### Selection of a crystal by change in volume per atom from aluminium-doped crystals that contain sulfur

We screen 15 aluminium-doped crystals that contain sulfur for a change in volume per atom of -4.343 %, within 0.200 %, calculating one candidate after another with PBE+D3(BJ) in VASP 6.6.1.

Each candidate's distance to the site's neighbours, as obtained in earlier calculations, is given in the table.

| candidate | crystal structure | defect | mean distance to neighbours (Å) |
|---|---|---|---|
| WMo2SeS5 | P3m1 | Al-doped, cell of 36 atoms | 2.396 |
| NbMoS4 | P-6m2 | Al-doped, cell of 24 atoms | 2.436 |
| ZrSnTeS3 | P3m1 | Al-doped, cell of 36 atoms | 2.468 |
| PtSnSe2S2 | P3m1 | Al-doped, cell of 24 atoms | 2.517 |
| NbMo3S8 | Pmm2 | Al-doped, cell of 24 atoms | 2.415 |
| TiVS4 | P-3m1 | Al-doped, −2.4% biaxial strain in the (0001) plane, cell of 24 atoms | 2.346 |
| ReSnSeS3 | P3m1 | Al-doped, cell of 24 atoms | 2.506 |
| Ga3InS4 | P3m1 | Al-doped, cell of 32 atoms | 2.353 |
| WMoTe2S2 | P-6m2 | Al-doped, cell of 24 atoms | 2.440 |
| NbWS4 | P-6m2 | Al-doped, cell of 24 atoms | 2.435 |
| Sn2SeS3 | Cm | Al-doped, cell of 24 atoms | 2.470 |
| GaIn3S4 | P3m1 | Al-doped, cell of 32 atoms | 2.399 |
| ZrHfS4 | P-3m1 | Al-doped, cell of 24 atoms | 2.443 |
| ZrNbTeS3 | P3m1 | Al-doped, cell of 24 atoms | 2.211 |
| Sn3Se2S4 | P-3m1 | Al-doped, cell of 36 atoms | 2.479 |

Among aluminium-doped crystals that contain sulfur, a larger distance to the site's neighbours has mostly gone with a smaller change in volume per atom in earlier results. The search uses this as a guide.

We start with Al-doped NbMo3S8, which gives 1.577 %. The value is above the target. A candidate with a larger distance to the site's neighbours, Al-doped PtSnSe2S2 at 2.517 Å, gives -4.489 %. This is within tolerance of the target, -4.343 %, so this crystal is the one sought. The search took two runs.